Target volume per atom within crystals of space group Amm2

We want a crystal with a volume per atom of 17.51 Å³, within 0.60 Å³, from a list of 13 crystals of space group Amm2. Method: PBE+D3(BJ), program: CP2K 2026.2, one candidate per run. The mean atomic mass of each candidate is already known:

```
candidate	mean atomic mass (u)
Ga4Sb3As	89.9
LiPb	107.1
GeSn4C3	72.9
GaIn3Sb4	112.7
Ga3InSb2As2	89.7
Au2ICl	139.1
Ga3InSb3As	95.5
MgZn3Te4	91.4
GaIn3P4	67.3
CsRbSr2Cl6	60.6
CdSnO2	65.8
Cd2SeSO8	38.7
B4Sb3As	60.4
```

In earlier results for crystals of space group Amm2, those with a higher mean atomic mass mostly showed a larger volume per atom. So we lean on the mean atomic mass when choosing.

1. CsRbSr2Cl6 goes first and gives 33.03 Å³.
2. Too high, so we chose Cd2SeSO8, with a lower mean atomic mass of 38.7 u. It gives 13.98 Å³.
3. Below target. Next is B4Sb3As, with a higher mean atomic mass (60.4 u). Result: 16.97 Å³.

That settles it: this is the crystal we were looking for.